Aim: among 12 crystals that contain arsenic, find one with a volume per atom of 27.8 Å³ (tolerance 0.5 Å³). Each candidate is calculated in turn with PET-OMAD-S, using UPET 0.3.1. Each candidate's mean atomic mass, known beforehand, is listed below.

| candidate | structure | mean atomic mass (u) |
|---|---|---|
| In2BSbAs2 | Imm2 | 85 |
| B2AsN | P3m1 | 28 |
| Al6GaInAs8 | Imm2 | 59 |
| TaNb2AsO10 | Pm | 43 |
| Ga7Sb6As | R3m | 92 |
| Ca2As | I4/mmm | 52 |
| Cd4CuAs3 | P-6m2 | 92 |
| In2AsP | P-4m2 | 84 |
| Al4As3P | Cc | 45 |
| AlGa3As2P2 | P-1 | 56 |
| Al3BSb2As2 | Amm2 | 61 |
| NaAsSe2 | Cm | 64 |

Within crystals that contain arsenic, earlier results suggest that a higher mean atomic mass mostly means a larger volume per atom. Candidates picked with that in mind.

First candidate: Ca2As, volume per atom 26.4 Å³. The value is too low, so the next pick has a higher mean atomic mass. AlGa3As2P2, with 56 u, gives 21.7 Å³. Against the rule of thumb, AlGa3As2P2 ends up further from the target. Evidently the mean atomic mass alone does not decide it. Continuing the search. Result below target. Next candidate In2AsP, whose mean atomic mass of 84 u is higher. It gives 26.8 Å³. Going to a higher mean atomic mass because the value is too low: In2BSbAs2, mean atomic mass 85 u, result 24.2 Å³. This went the wrong way. In2BSbAs2 does not follow the rule, so there is more to it than the mean atomic mass. Search continues. Result below target. Next candidate Ga7Sb6As, whose mean atomic mass of 92 u is higher. It gives 27.7 Å³. Match found: this is the crystal that was looked for. Search closed.